## Picking a crystal with a set volume per atom from crystals of space group P3m1

Which of these 14 crystals of space group P3m1 has a volume per atom of 21.7 Å³, give or take 0.8 Å³? One candidate at a time, SevenNet-0 calculations in SevenNet 0.13.0 answer that. Each candidate's mean atomic mass is already available and listed here.

```
candidate     mean atomic mass (u)
Al2CuIr                       77.4
MgZn5O6                       37.3
Hg3TeS2                      132.2
Zn3Cd3Te4Se2                 100.1
AlIn2AsP2                     65.6
Si3Ge                         39.2
Sn2PbC3                       80.1
LuScO3                        53.6
MnCdS2                        57.9
MgCd3O4                       53.2
AlB3P2N2                      18.7
Mg5HgSe2S4                    50.7
Cu2AsBr                       70.5
ZrHfTiN3                      59.9
```

Earlier results for crystals of space group P3m1 show that those with a higher mean atomic mass mostly have a larger volume per atom, which helps guide the choice.

First up is MnCdS2, which gives 24.1 Å³. With the last result too high, Mg5HgSe2S4 follows (mean atomic mass 50.7 u, which is lower), and it gives 25.0 Å³. Against expectation, Mg5HgSe2S4 lands further from the target, which shows that mean atomic mass isn't the only factor. To bring the value down, Si3Ge is next, as its mean atomic mass is lower (39.2 u). The result is 21.3 Å³. With that, the search is over, since this crystal meets the target within tolerance.